# Search over biaxial strain in the (0001) plane for a target band gap in Mo2TeSeS2 (P3m1)

Using LDA (VWN) in FLEUR MaX-R8.1, the biaxial strain in the (0001) plane is varied until the band gap of Mo2TeSeS2 (P3m1) lies within 0.005 eV of 0.338 eV. Relaxation of the crystal structures had been done beforehand with rev-vdW-DF2. Only the settings -3, -2, -1 and 0 % were available for the runs.

The search begins at 0 %, with a result of 0.310 eV. A value below the target came from the very first run, which used an extreme setting. Only the settings on the opposite side are left, and -2 % is tried next, giving 0.374 eV. Linear estimation from the last two runs gives about -0.9 %. At -1 %, the closest setting available, the result is 0.339 eV. This is within the tolerance, and the search ends after three runs.